We sought the strain along [001] under uniaxial stress at which the uniaxial stress of WMoO6 (P2_1/m) reaches 3.2 GPa, within 0.4 GPa, using PBE calculations in VASP 6.6.1. Within this study, runs can be made at -3, -1.5, +1.5 and +3 % and at no other setting.

The first run, at -3 %, gives -4.1 GPa. At this stage the result was too low. It is known that more stretching needs more tensile stress, so +1.5 % was chosen next, giving 1.8 GPa.

From a straight line through the two most recent points, the target lies at roughly +2.6 %. At +3 %, the closest setting available, we obtain 3.3 GPa. Since this result is within the tolerance, no further runs were needed. In total, the search took three runs.

The runs described above are listed below in the order in which they were performed.

| strain (%) | uniaxial stress (GPa) |
|---|---|
| -3 | -4.1 |
| 1.5 | 1.8 |
| 3 | 3.3 |